Task: find the biaxial strain in the (100) plane that brings the density of Zr2TiGeO8 (Cm) to 4.426 g/cm³. The result may deviate by 0.007 g/cm³. We compute with PET-OMAD-S in UPET 0.3.1. The available settings are 0, +1, +2 and +3 %. No others can be used.

First run: at 0 %, the value is 4.563 g/cm³. The value so far is too high. We know that stretching a crystal usually lowers its density. The next setting is therefore +1 %. It gives 4.516 g/cm³. The linear estimate from the last two runs is about +2.9 %. We run the nearest setting, +3 %. The result is 4.424 g/cm³. This is within the tolerance. The search ends.

Below is the complete list of runs, in the order in which they were done.

| strain (%) | density (g/cm³) |
|---|---|
| 0 | 4.563 |
| 1 | 4.516 |
| 3 | 4.424 |